Which of 11 crystals of space group I4/mmm has a density of 3.518 g/cm³, within 0.200 g/cm³? The density was calculated for one candidate at a time with PBEsol+D4 in VASP.

The following table gives the previously known mean atomic mass for every candidate.

| candidate | mean atomic mass (u) |
|---|---|
| Cu | 64 |
| Sn | 119 |
| HgTe | 164 |
| CuSn3 | 105 |
| TiAl3 | 32 |
| MoSi2 | 51 |
| Sb | 122 |
| Cd3Se | 104 |
| Al2Cu | 39 |
| Ba2Os | 155 |
| Ga | 70 |

The selection is guided by earlier results for crystals of space group I4/mmm: in these, a higher mean atomic mass mostly goes with a higher density.

The value obtained for Al2Cu, the starting candidate, is 4.229 g/cm³. The value lies above the target. TiAl3, whose mean atomic mass is lower at 32 u, is therefore calculated next and gives 3.491 g/cm³. The result falls within the tolerance, so this crystal is the one that was looked for, and the search ends after two runs.